**Effect of pressure on the lattice parameter a of PbSe (Cmcm)**

The question is at which pressure the lattice parameter a of PbSe (Cmcm) reaches 4.2597 Å, within 0.0070 Å. We answer it with rev-vdW-DF2 calculations in VASP. Keep in mind that the calculations are available at 0, 1, 2, 3 and 4 GPa and at no other settings.

The first run, at 1 GPa, gives 4.2462 Å. The current value is too low, and pressure usually shortens the lattice parameters. This points to 0 GPa as the next setting. The run gives 4.2823 Å. The target of 4.2597 Å is bracketed by 0 GPa and 1 GPa, two neighbouring settings, and no available setting hits it within the tolerance. We report 1 GPa as the closest, at 4.2462 Å. Drawing a straight line between the two results gives a crossing at about 0.6 GPa.